# Finding the strain along [001] under uniaxial stress that gives Al4Ga4P3N5 (Pm) a chosen volume per atom

The question here is at which strain along [001] under uniaxial stress the volume per atom of Al4Ga4P3N5 (Pm) reaches 14.28 Å³, within 0.01 Å³. I answered it with PBE calculations in VASP. Runs are possible only at the following settings: -2.25, -1.5, -0.75 and 0 %.

The search begins at 0 %. Here the result is 14.37 Å³. So far the result is too high. Since stretching a crystal usually gives it more volume, the next setting should be −0.75 %. The run with −0.75 % gives 14.33 Å³. A straight line through the last two runs reaches the target at about −1.69 %. The nearest available setting is −1.5 %. It gives 14.28 Å³. The result matches 14.28 Å³ within the tolerance. So the search stops after three runs.